For Co6WMo (P-6m2), we look for the biaxial strain in the (0001) plane at which the density comes to 11.936 g/cm³ within 0.020 g/cm³. All runs use PBEsol and are done in GPAW. Runs can be done at -1, -0.5, 0, +0.5 and +1 %, but not at any setting in between or beyond.

A first calculation at 0 % yields 11.771 g/cm³.

The value we have is too low, and we know that stretching a crystal usually lowers its density. That points us to -0.5 %. This run gives 11.854 g/cm³.

Drawing a straight line through the last two points puts the target near -0.99 %, so we run at -1 %, the closest setting available, and get 11.938 g/cm³.

This lies within the tolerance, and we stop here after three runs.